**Finding the biaxial strain in the (0001) plane that gives Cr2WMoN4 (P3m1) a chosen volume per atom**

The question is at which biaxial strain in the (0001) plane the volume per atom of Cr2WMoN4 (P3m1) reaches 8.83 Å³, within 0.02 Å³. We answer it with PBE calculations in SIESTA 5.4.2. Keep in mind that calculations are possible at -3, -2, -1 and 0 % and at no other settings.

The first run, at 0 %, gives 9.25 Å³. Known from physics: stretching a crystal usually gives it more volume. With the current value too high, the search moves to -1 % and obtains 9.11 Å³. Drawing a straight line through the last two results, we expect the target near -3.0 %. The closest setting we can use is -3 %. It gives 8.83 Å³. The target is reached within the tolerance after three runs, and the search is complete.